Strain normal to the plane of CdSe (wurtzite) as a function of biaxial strain in the (0001) plane

The task is to find the biaxial strain in the (0001) plane at which the strain normal to the plane of CdSe (wurtzite) reaches 1.498 %, within 0.100 %. PBEsol calculations in VASP 6.6.1 provide the answer. The available runs cover -1.6, -0.8, +0.8 and +1.6 % and no settings in between.

The search begins at +0.8 %, which gives -0.732 %. The current result is too low, and a crystal that is stretched in a plane usually gets thinner across it. The search therefore tries -1.6 % next and obtains 1.473 %. This lies within the tolerance around the target of 1.498 %, so the search stops after two runs.